## Finding the biaxial strain in the (001) plane that gives Cd2TeSe (P-4m2) the wanted mean nearest-neighbour distance

We look for the biaxial strain in the (001) plane that gives Cd2TeSe (P-4m2) a mean nearest-neighbour distance of 2.707 Å, within 0.001 Å. Each run is a PBEsol calculation in VASP. Only the settings 0, +1, +2 and +3 % can be used for the runs.

The first run is at +3 %. It gives 2.713 Å. The value so far is too high. Since stretching a crystal usually moves its atoms apart, we move to +2 %. It gives 2.707 Å. The result is within the tolerance. The search is done.